Here the question is which of 10 crystals that contain nitrogen reaches a mean nearest-neighbour distance of 2.0371 Å within 0.0090 Å, answered by calculating one candidate at a time with PBE in SIESTA. The table that follows gives the mean atomic mass of each candidate, known in advance.

| candidate | mean atomic mass (u) |
|---|---|
| ZrHf2TiN4 (Cmmm) | 69 |
| ZrHf3N4 (R-3m) | 85 |
| CrWN2 (P6_3/mmc) | 66 |
| Y2Sc3InN6 (Cm) | 43 |
| TiNb2N3 (P-6m2) | 46 |
| VCrN2 (Pmm2) | 33 |
| TaMo5N6 (C2/m) | 62 |
| TiNbN2 (P4/mmm) | 42 |
| ScIn3N4 (Cm) | 56 |
| Sc5BN6 (P3m1) | 27 |

Since, for crystals that contain nitrogen, a higher mean atomic mass has mostly been found together with a larger mean nearest-neighbour distance, this trend served as a guide for the choice. First in line is ScIn3N4, yielding 2.1550 Å. As the value is above the target, VCrN2 is chosen next for its lower mean atomic mass of 33 u, and it gives 2.0407 Å. This crystal is therefore the one sought, and the search ends here.